Finding the biaxial strain in the (0001) plane that gives WSeS (P-6m2) a chosen band gap

The question is at which biaxial strain in the (0001) plane the band gap of WSeS (P-6m2) reaches 0.892 eV, within 0.020 eV. Calculations with rev-vdW-DF2 in VASP 6.6.1 answer it. The available runs are limited to -1, -0.5, 0, +0.5 and +1 %.

Starting at 0 %, the value is 0.844 eV. The result is too low, but one run cannot show which way to move. A second run at +1 % gives 0.634 eV.

The value moved away from the target. So the next run is at -0.5 %, on the other side. It gives 0.956 eV. The search ends without a match. -0.5 % and 0 % are adjacent settings, and their results bracket 0.892 eV. Neither is close enough. 0 % comes closest, at 0.844 eV. Between the two, a straight line crosses 0.892 eV at about -0.21 %.